This search looks for a crystal with a band gap of 1.56 eV, within 0.10 eV, among 12 crystals that contain sulfur. Each candidate is calculated separately with TPSS as implemented in VASP 6.6.1. For each candidate, the mean nearest-neighbour distance from earlier calculations is given in the following table.

```
candidate	structure	mean nearest-neighbour distance (Å)
Zn2CdS3	P3m1	2.37
MgZn2S3	P3m1	2.36
Mg2SeS	P3m1	2.49
Sr2PdS3	Immm	2.58
TiSO5	Pnma	1.57
Ba2AlOsS6	Fm-3m	2.58
Tl3AsS3	R3m	2.62
Zn4TeSeS2	Pmm2	2.42
Ge2SeS	P4/mmm	2.75
YS	rock salt	2.76
Ni2SeS	R-3m	2.38
Sc2GaInS6	P-6m2	2.51
```

Within crystals that contain sulfur, earlier results associate a larger mean nearest-neighbour distance mostly with a smaller band gap, which guides the choice. For the first candidate, TiSO5, the band gap comes out as 2.17 eV. With the value too high, the next choice is MgZn2S3, whose mean nearest-neighbour distance of 2.36 Å is larger. The calculation gives 2.45 eV. Contrary to expectation from the mean nearest-neighbour distance, the result for MgZn2S3 is further from the target. The search proceeds with the remaining candidates. Since the value exceeds the target, the search moves to a larger mean nearest-neighbour distance and takes Tl3AsS3 (2.62 Å). Its result is 1.00 eV. A linear estimate from the last two results puts the target near a mean nearest-neighbour distance of 2.52 Å. The nearest remaining candidate is Sc2GaInS6 (2.51 Å), which yields 0.32 eV. For Sc2GaInS6, the result departs from the target instead of approaching it. This indicates that the mean nearest-neighbour distance does not account for everything. The search continues nonetheless. Since the value falls short of the target, the search moves to a smaller mean nearest-neighbour distance and takes Zn2CdS3 (2.37 Å). Its result is 1.57 eV. This lies within the tolerance, which identifies this crystal as the one sought.